This section finds, by PBEsol calculations in VASP 6.6.1, the thickness of a film with (10-10) faces at which the density of states near the Fermi level of Pt2Si (P-62m) comes within 0.008 states/eV per atom of 0.265 states/eV per atom. Calculations are available only at 5.6, 11.2, 16.9 and 22.5 Å.

The search begins at 16.9 Å with a result of 0.235 states/eV per atom. This is too low. The direction of the dependence is not yet known, so a second run is made at 5.6 Å. It gives 0.397 states/eV per atom. Since the results at 5.6 Å and 16.9 Å bracket the target, 11.2 Å is tried next and gives 0.269 states/eV per atom. The deviation from the target 0.265 states/eV per atom is within the tolerance, so the search stops here.